For SiGe5P6 (single layer), we want the biaxial strain in its plane at which its electron affinity equals 4.129 eV within 0.020 eV. Runs with PBEsol in VASP settle this. The settings available for the runs were 0, +1.2, +2.4 and +4.8 %, and no others.

Our first run is at +4.8 %, and it comes out at 4.461 eV. Our first run used the outermost setting there is, and the value it gave is too high. That leaves just one side to explore, so we move on to +2.4 %, which yields 4.241 eV. A linear estimate from the last two runs puts the target near +1.2 %, so we run at +1.2 %, the closest setting available, and get 4.136 eV. The result is within the tolerance, so the search is complete after three runs in total.

Below is the full list of runs from this part of the work, in chronological order.

```
strain (%)	electron affinity (eV)
4.8	4.461
2.4	4.241
1.2	4.136
```